A search over biaxial strain in the (0001) plane for the wanted volume per atom of PbS (P6_3mc)

Here is the question. At which biaxial strain in the (0001) plane does the volume per atom of PbS (P6_3mc) reach 29.62 Å³, within 0.03 Å³? We answer it with rev-vdW-DF2 calculations in VASP. The catch is that runs exist for -2, -1, 0, +1 and +2 % and for nothing in between.

We start at 0 %. The result is 29.46 Å³. The value came out too low. What we know is that stretching a crystal usually gives it more volume. So +1 % is the sensible next step. It gives 29.63 Å³. This meets the target 29.62 Å³ within the tolerance. No more runs are needed.